Looking through films that contain titanium for a given density of states near the Fermi level

Using PBEsol in Quantum ESPRESSO, we calculate the density of states near the Fermi level of 12 films that contain titanium one by one until a value of 0.380 states/eV per atom, within 0.020 states/eV per atom, is found.

Earlier calculations provide the mean nearest-neighbour distance of every candidate. These values are collected in the following table.

```
candidate        crystal structure    film  mean nearest-neighbour distance (Å)
TiC(001)                 rock salt  12.9 Å                               2.1081
TiAlN2(11-20)                 R-3m   7.2 Å                               1.9877
Ti2CuAu(110)                  P4mm   9.0 Å                               2.5899
Ti2O3(0001)                   R-3c   4.6 Å                               1.8662
HfTiN(100)                    Cmmm  10.4 Å                               2.1073
TiTaSi2Ge2(100)                 C2   4.3 Å                               2.5773
TiVSi4(110)                   F222   6.1 Å                               2.4355
TiZn2Pd(110)                P4/mmm   8.5 Å                               2.5947
TiCrO4(100)                   Cmmm   9.6 Å                               1.8469
HfTiSi2(010)                Pmc2_1  15.3 Å                               2.5014
TiTa(010)                     Cmmm  13.7 Å                               2.7317
TiNi3(0001)               P6_3/mmc  14.4 Å                               2.4543
```

For films that contain titanium, earlier results indicate that the density of states near the Fermi level is mostly higher where the mean nearest-neighbour distance is larger. The choice of candidates follows this trend.

Starting with TiVSi4(110), we obtain a density of states near the Fermi level of 0.823 states/eV per atom. To bring the value down, the next candidate is HfTiN(100), with a smaller mean nearest-neighbour distance, namely 2.1073 Å. Its result is 0.662 states/eV per atom. The result lies above the target, and we therefore turn to a crystal with a smaller mean nearest-neighbour distance: Ti2O3(0001), whose mean nearest-neighbour distance is 1.8662 Å. It gives 0.620 states/eV per atom. Since the value is too high, we choose TiCrO4(100), which has a smaller mean nearest-neighbour distance of 1.8469 Å. The calculation yields 0.386 states/eV per atom. This time the target is met. TiCrO4(100) gives 0.386 states/eV per atom, found after four runs.